The task is to find, among 11 crystals of space group Pmm2, a crystal whose maximum zone-centre phonon frequency without LO shift is 261.1 cm⁻¹ within 50.0 cm⁻¹. Each candidate is computed in turn with PBE+D3(BJ) in the unnamed plane-wave code.

Already available for each candidate is its mean atomic mass, as listed here.

| candidate | mean atomic mass (u) |
|---|---|
| ZnPbTeSe | 120 |
| B4PN3 | 15 |
| Nb2WMoS8 | 60 |
| AlB3AsN3 | 22 |
| ZnHgTeSe | 118 |
| W2SeS3 | 90 |
| Ti2BrN2Cl | 40 |
| GaB3AsN3 | 27 |
| AlB3SbN3 | 28 |
| AlB3PN3 | 17 |
| SrPbPI | 113 |

Earlier results for crystals of space group Pmm2 show that those with a higher mean atomic mass mostly have a lower maximum zone-centre phonon frequency without LO shift. This guides the choice of the next candidate.

A first calculation on ZnHgTeSe returns 168.1 cm⁻¹. Too low, then. Next is SrPbPI, whose mean atomic mass of 113 u is lower, and it yields 272.8 cm⁻¹. This is the crystal we were looking for, so the search ends.